To find the volume per atom that gives As (bcc) a pressure of 7.3 GPa (within 0.9 GPa), we ran a series of RPBE calculations in VASP. Keep in mind that the calculations are available at 17.096, 17.873, 18.651, 19.428 and 20.982 Å³ and at no other settings.

The first run, at 20.982 Å³, gives -4.9 GPa.

At this point the result is too low. It is known that a smaller volume means a higher pressure. Following that, the next run uses 18.651 Å³, and the value there is 3.3 GPa.

A linear estimate from the last two runs puts the target near 17.51 Å³. We run at 17.873 Å³, the closest available setting, and get 7.5 GPa.

With 7.5 GPa at 17.873 Å³, the value is close enough to 7.3 GPa, and the search ends.